## Selecting among films with (010) faces that contain oxygen by electron affinity

Calculations with HSE06 in VASP are run on one candidate at a time to find which of 13 films with (010) faces that contain oxygen has an electron affinity of 4.397 eV, within 0.090 eV. The crystal structures used here had already been relaxed with PBEsol before these calculations were run. The table below shows the band gap of every candidate, as known from earlier calculations.

<table>
<tr><th>candidate</th><th>crystal structure</th><th>film</th><th>band gap (eV)</th></tr>
<tr><td>SiSnSO3(010)</td><td>–</td><td>9 Å, S at the surface</td><td>2.178</td></tr>
<tr><td>ZrHfO4(010)</td><td>–</td><td>7 Å, O at the surface</td><td>5.135</td></tr>
<tr><td>TiO2(010)</td><td>Pbca</td><td>9.2 Å</td><td>4.177</td></tr>
<tr><td>SiSnSeO3(010)</td><td>–</td><td>9 Å, Se at the surface</td><td>1.584</td></tr>
<tr><td>Cd2SnO4(010)</td><td>–</td><td>10 Å, Cd at the surface</td><td>2.081</td></tr>
<tr><td>CdBiBrO2(010)</td><td>P2_1/m</td><td>8.4 Å</td><td>4.010</td></tr>
<tr><td>MgCd3O4(010)</td><td>Amm2</td><td>13.0 Å</td><td>1.644</td></tr>
<tr><td>HfTiO4(010)</td><td>P2_1/m</td><td>7.7 Å</td><td>5.536</td></tr>
<tr><td>V2O5(010)</td><td>–</td><td>12 Å, O at the surface</td><td>2.601</td></tr>
<tr><td>ZnCdSnO4(010)</td><td>–</td><td>10 Å, Zn at the surface</td><td>2.535</td></tr>
<tr><td>V2SeO4(010)</td><td>–</td><td>12 Å, Se at the surface</td><td>1.565</td></tr>
<tr><td>SiO2(010)</td><td>Pna2_1</td><td>10.6 Å</td><td>5.493</td></tr>
<tr><td>AgBiO2(010)</td><td>C2/m</td><td>5.3 Å</td><td>2.180</td></tr>
</table>

Since earlier results for films with (010) faces that contain oxygen show that those with a larger band gap mostly have a smaller electron affinity, the band gap served as a guide in choosing the next candidate.

The search starts with ZrHfO4(010), whose electron affinity comes out at 1.727 eV.

The result is too low. A crystal with a smaller band gap is chosen next, namely SiSnSeO3(010), with 1.584 eV, and the calculation gives 4.377 eV.

At 4.377 eV, the result for SiSnSeO3(010) is close enough to 4.397 eV, and the search stops after two runs.